The target is a lattice parameter c of 13.745 Å for NaLiNb2O6 (R3), with a tolerance of 0.010 Å. The pressure is varied between runs, each calculated with PBEsol in VASP. At settings other than 0, 1.5, 3, 4.5 and 6 GPa, no runs could be done.

At 4.5 GPa, the first calculation yields 13.645 Å. It is known that pressure usually shortens the lattice parameters. With the current value too low, the search therefore moves to 1.5 GPa, where the result is 13.744 Å. With this value the tolerance is met, and the search is complete.